Among 11 crystals with the Heusler structure, a crystal with a volume per atom of 29.813 Å³, within 0.500 Å³, was sought. Candidates were calculated one after another with PET-OMat-S in UPET. The table below gives the mean atomic mass of every candidate, which was known beforehand.

| candidate | mean atomic mass (u) |
|---|---|
| Eu2CdHg | 154 |
| LiCo2Ge | 49 |
| CrRu2Si | 71 |
| LaMgHg2 | 141 |
| Sc2CuAg | 65 |
| Li2InCu | 48 |
| Ni2AgSn | 86 |
| V2WMo | 95 |
| TiNi2Cu | 57 |
| Ni2RuGe | 73 |
| TmInCu2 | 103 |

Among crystals with the Heusler structure, earlier results had shown that a higher mean atomic mass was mostly accompanied by a larger volume per atom. I used this to choose the next candidate.

First, CrRu2Si was calculated, with a result of 12.939 Å³. To bring the value up, the search moved to a higher mean atomic mass: Eu2CdHg, with 154 u, gave 30.037 Å³. This crystal therefore matched the target of 29.813 Å³, and the search was complete after two runs.